## Searching among crystals that contain sulfur for a given Young's modulus

There are 10 crystals that contain sulfur to choose from. We want one whose Young's modulus is 45 GPa, within 1 GPa, and we calculate one candidate at a time with PET-MAD-S 1.6+D3(BJ) in UPET. We start from values found in earlier calculations. The following table gives the volume per atom for each candidate.

\begin{tabular}{lrr}
\hline
candidate & structure & volume per atom (Å³) \\
\hline
ScAg2BiS4 & P2/m & 20.5 \\
Bi3SbS6 & R3m & 25.4 \\
TiMo3Se2S6 & Cm & 18.7 \\
ZnAlInS4 & I-4 & 21.9 \\
BiSbS2I2 & Pmc2\_1 & 30.5 \\
Bi4S4BrCl3 & Pm & 26.2 \\
Bi3SbTe3Se2S & Cm & 30.9 \\
In4Se3S & P-6m2 & 28.5 \\
AlIn7S8 & Cm & 25.7 \\
MgS & rock salt & 17.3 \\
\hline
\end{tabular}

In earlier results for crystals that contain sulfur, crystals with a larger volume per atom mostly show a lower Young's modulus. The choice of candidate follows this trend. We begin with TiMo3Se2S6. Its Young's modulus comes out as 67 GPa. The value is above the target. We therefore choose ZnAlInS4, which has a larger volume per atom of 21.9 Å³, and obtain 66 GPa. That is too high, so next we pick a crystal with a larger volume per atom: AlIn7S8, at 25.7 Å³. It gives 45 GPa. This is within the tolerance of the target, so this crystal is the one we were looking for.